## Dependence of the density of GaAlN2 (P3m1) on share of Ga replaced by B

The aim is the share of Ga replaced by B that brings the density of GaAlN2 (P3m1) to 4.49 g/cm³ within 0.06 g/cm³. The calculations use PBE in VASP. Calculations are available only at 0, 33.3, 66.7 and 100 %.

A first run at 100 % returns 3.27 g/cm³. Because the first run, at the end of the range, produced a value below the target, the search continued on the only side left. The run at 33.3 % gave 4.33 g/cm³.

We continue in the same direction to 0 %, since the previous step did not go far enough. This gives 4.63 g/cm³. The target of 4.49 g/cm³ lies between the results for 0 % and 33.3 %, which are neighbouring settings, but neither is within the tolerance. The closer one is 0 %, with 4.63 g/cm³. Linear interpolation between the two reaches the target at about 16 %.